The task is to find the biaxial strain in the (001) plane for which the density of GaAl3N4 (P-43m) equals 3.864 g/cm³, allowing 0.006 g/cm³. Runs are done with PET-OMat-S in UPET. We are restricted to -1.6, -0.8, 0, +0.8 and +1.6 %. Any other setting cannot be run.

At 0 % the result is 3.927 g/cm³. The result is too high, and stretching a crystal usually lowers its density. Moved to +1.6 % accordingly, which gives 3.866 g/cm³. This is close enough to 3.864 g/cm³, so the search ends here, after two runs.